Target: a density of 5.530 g/cm³, within 0.100 g/cm³. The candidates are 12 crystals of space group Fm-3m that contain oxygen. We run r2SCAN calculations in GPAW 26.7.0, one crystal after another. Known values of mean atomic mass for the candidates:

| candidate | mean atomic mass (u) |
|---|---|
| SrCaTi2O6 | 31.9 |
| Ca2SnPbO6 | 50.2 |
| MgGe2TeO6 | 39.3 |
| Ba2LuNbO6 | 63.9 |
| ZrTiPb2O6 | 64.9 |
| SrCaSn2O6 | 46.1 |
| Ba2InSbO6 | 60.7 |
| WPb3O6 | 90.1 |
| Ba2HfNbO6 | 64.2 |
| Sr2TiSnO6 | 43.8 |
| BaSrTi2O6 | 41.7 |
| ZrSnPb2O6 | 72.0 |

In earlier results for crystals of space group Fm-3m that contain oxygen, candidates whose mean atomic mass is higher mostly have a density that is higher. We rely on this when choosing.

1. Candidate 1 is SrCaTi2O6. It gives 4.513 g/cm³.
2. Below target. The next choice is Sr2TiSnO6, with a higher mean atomic mass of 43.8 u. Its result is 5.744 g/cm³.
3. Drawing a straight line through the last two results gives a mean atomic mass of about 41.7 u. We pick BaSrTi2O6, whose mean atomic mass of 41.7 u is closest. It gives 5.562 g/cm³.

This crystal meets the target of 5.530 g/cm³ within the tolerance. We stop here, after three runs.